Solution: a crystal among crystals of the NiAs type that contain tellurium with a set formation energy

Among 8 crystals of the NiAs type that contain tellurium, we look for one with a formation energy within 0.040 eV/atom of -0.206 eV/atom. Calculations with MACE-MPA-0 in MACE are run for one candidate at a time.

From earlier calculations we know the mean nearest-neighbour distance of each candidate. These values are collected below.

| candidate | mean nearest-neighbour distance (Å) |
|---|---|
| ZrTe | 2.9149 |
| MnTe | 2.8867 |
| FeTe | 2.5995 |
| YTe | 3.1092 |
| CoTe | 2.6248 |
| ScTe | 2.9484 |
| InTe | 3.1660 |
| NiTe | 2.6769 |

The choice is guided by earlier results for crystals of the NiAs type that contain tellurium, in which a larger mean nearest-neighbour distance mostly comes with a lower formation energy.

We begin with ScTe. Its formation energy comes out as -1.198 eV/atom. To bring the value up, we pick a crystal whose mean nearest-neighbour distance is smaller: FeTe, at 2.5995 Å. The result is 0.041 eV/atom. From a straight line through the two latest results, we expect the target near a mean nearest-neighbour distance of 2.6691 Å. The nearest remaining candidate is NiTe, with 2.6769 Å, which gives -0.204 eV/atom. No further crystals need to be checked, since this one is within the tolerance of the target.